This search looks for the pressure at which the lattice parameter a of Rb (bcc) comes to 5.5604 Å, to within 0.0500 Å. PBEsol calculations, run in ABINIT 10.8.3. The grid of settings is fixed at 0, 1.5, 3, 4.5 and 6 GPa, so every run has to use one of these.

Starting at 1.5 GPa: 5.0433 Å. As pressure usually shortens the lattice parameters, a value that is too low calls for a step toward 0 GPa. That run gives 5.5649 Å. That meets the target of 5.5604 Å within tolerance. Search closed after two runs.